Which of 13 crystals that contain germanium has a formation energy of −1.99 eV/atom, within 0.10 eV/atom? The search answers this by calculating one candidate at a time with PBE in the unnamed plane-wave code. The following table gives the volume per atom of each candidate. The values come from earlier calculations.

```json
[
  {"candidate": "Si2GeSnC2", "structure": "Imm2", "volume per atom (Å³)": 15.418},
  {"candidate": "HfTa2Nb2Ge5", "structure": "R3m", "volume per atom (Å³)": 18.569},
  {"candidate": "Co3PtSiGe3", "structure": "Pm", "volume per atom (Å³)": 13.795},
  {"candidate": "Ti3GeO8", "structure": "P4/mmm", "volume per atom (Å³)": 9.395},
  {"candidate": "ZrSiGe2O8", "structure": "P2/m", "volume per atom (Å³)": 10.270},
  {"candidate": "Si5Ge3", "structure": "Cm", "volume per atom (Å³)": 22.831},
  {"candidate": "GdNi2Ge2", "structure": "I4/mmm", "volume per atom (Å³)": 16.523},
  {"candidate": "Ti3NbSi2Ge2", "structure": "Pm", "volume per atom (Å³)": 15.746},
  {"candidate": "ScInSiGeO7", "structure": "P1", "volume per atom (Å³)": 12.619},
  {"candidate": "HfGe3O8", "structure": "Immm", "volume per atom (Å³)": 10.602},
  {"candidate": "SiGe3O8", "structure": "P2/m", "volume per atom (Å³)": 9.307},
  {"candidate": "Zr2Nb2Si3Ge", "structure": "Pm", "volume per atom (Å³)": 16.911},
  {"candidate": "GaInGeSe4", "structure": "I-4m2", "volume per atom (Å³)": 23.941}
]
```

Among crystals that contain germanium, a larger volume per atom mostly goes with a higher formation energy. The search uses this to pick candidates. A first calculation for ZrSiGe2O8 yields a formation energy of −2.15 eV/atom. Too low a value calls for a larger volume per atom. The next candidate is HfGe3O8, at 10.602 Å³. The result is −1.98 eV/atom. This is within the tolerance. This crystal is the one sought.